Here is a search problem. For Si3Ge3N8 (R-3m), at which share of Ge replaced by Zr does the volume per atom come to 9.36 Å³ within 0.09 Å³? The runs use PBE in Quantum ESPRESSO. For this exercise, a calculation can be done at 0, 33.3, 66.7 and 100 %, but not in between or beyond these values.

As a starting point we take 33.3 %, which gives 10.03 Å³.

The value is above the target, but a single run does not show the direction. A second run at 0 % gives 9.33 Å³. We are within the tolerance now, and the search stops.